A target maximum zone-centre phonon frequency without LO shift among crystals of space group P4mm

Among 14 crystals of space group P4mm, the task is to identify a crystal whose maximum zone-centre phonon frequency without LO shift equals 368.31 cm⁻¹ within 10.00 cm⁻¹. Each candidate in turn is calculated with MACE-MPA-0+D3(BJ) in MACE 0.3.16. Earlier calculations provide the mean nearest-neighbour distance of each candidate, and the table below summarises them.

```
candidate,mean nearest-neighbour distance (Å)
NaHf2BiO6,2.1087
LiBiO2,2.0631
MgSn5O6,2.1754
CdPbO2,2.2692
Bi2IBrO2,2.6468
SrTi2PbO6,2.0488
YScAl2N4,1.9729
MgPbO2,2.0933
MgHfO3,2.0125
BaCaTi2O6,2.0475
Li2ICl,2.5006
NaZr2BiO6,2.1182
Ca2TaGaN4,2.0209
CdPb3O4,2.3100
```

Among crystals of space group P4mm, earlier results show that those with a larger mean nearest-neighbour distance mostly have a lower maximum zone-centre phonon frequency without LO shift. This trend guided the choice of candidates.

The first candidate is CdPbO2, and its maximum zone-centre phonon frequency without LO shift comes out as 453.10 cm⁻¹. With the result too high, Li2ICl is chosen next for its larger mean nearest-neighbour distance of 2.5006 Å. It gives 368.18 cm⁻¹. This value meets the target within the tolerance, so this crystal is the one being looked for.